# Biaxial strain in the (0001) plane as a control on the minimum direct gap of RbYS2 (R-3m)

For RbYS2 (R-3m), the question is which biaxial strain in the (0001) plane yields a minimum direct gap of 2.830 eV within 0.010 eV. Calculations with PBEsol, carried out in Quantum ESPRESSO, provide the answer. No settings other than -3, -2, -1 and 0 % were considered in the runs.

A first calculation at -1 % gives a value of 2.755 eV.

Being below the target, this result calls for a second run to fix the direction. At -2 %, the value is 2.668 eV.

Fitting a straight line to the last two results gives an estimate of about -0.1 %. The nearest available choice is 0 %, where the calculation returns 2.832 eV.

With the result now inside the tolerance, the search ends. It required three runs in all.